Exercise: a search through crystals of space group R3m that contain selenium for a chosen effective hole mass

Here we search for an effective hole mass of 0.307 mₑ, within 0.010 mₑ, among 9 crystals of space group R3m that contain selenium. Candidates are calculated one at a time with HSE06 in the unnamed plane-wave code. We start from the band gap of each candidate, which earlier calculations provide. The values are collected below.

```
candidate,band gap (eV)
CuSeCN,3.08
ZnSe,2.36
ScZnAsSe,2.30
Zn5Te2Se3,1.47
Cu4Se3C4SN4,3.18
ZnInAsSe,0.95
ZnBiAsSe,0.57
MgGaInSe4,0.49
Cu4SeC4S3N4,3.40
```

Earlier results for crystals of space group R3m that contain selenium show that those with a larger band gap mostly have a larger effective hole mass. We use this to guide the choice.

For Cu4SeC4S3N4, our first candidate, the calculation gives 0.645 mₑ. Since we are above the target, we move to a smaller band gap and try ZnSe, with a band gap of 2.36 eV. This gives 0.310 mₑ. That is close enough to the target of 0.307 mₑ, so the search ends with this crystal after two runs.